Among 12 crystals of space group I-4, one is sought whose minimum direct gap equals 3.9 eV within 0.3 eV. The candidates are calculated one after the other with mBJ in VASP 6.6.1. Before these calculations, the structures were relaxed with HSE06.

For each candidate, the already known mean atomic mass is listed below.

\begin{tabular}{lr}
\hline
candidate & mean atomic mass (u) \\
\hline
GeSnS4 & 53.3 \\
LiAl2AgTe4 & 84.9 \\
SiGeO4 & 27.5 \\
LiAl2AgSe4 & 60.6 \\
CdCu2GeSe4 & 78.5 \\
GeCO4 & 24.8 \\
InB4Sb4P & 67.6 \\
Al4InSb4P & 74.1 \\
ZnCu2GeSe4 & 72.6 \\
Ga4InSb4P & 91.2 \\
MgCu2GeSe4 & 67.5 \\
BeCdSi2As4 & 59.7 \\
\hline
\end{tabular}

Among crystals of space group I-4, the minimum direct gap has in earlier results mostly fallen as the mean atomic mass rises, and the search is guided accordingly.

The first candidate is InB4Sb4P, whose minimum direct gap comes out as 1.5 eV. As the value falls short of the target, the next candidate should have a lower mean atomic mass. This is GeSnS4, at 53.3 u, which gives 3.2 eV. The value is too low. Taking SiGeO4 next, whose mean atomic mass is 27.5 u and thus lower, gives 7.8 eV. The search therefore ends without a match. On the evidence of the results so far and the rule that guided the search, the wanted crystal should have a mean atomic mass between 27.5 u and 53.3 u, yet none of the untried candidates falls within that interval. The closest value obtained was that of GeSnS4, at 3.2 eV.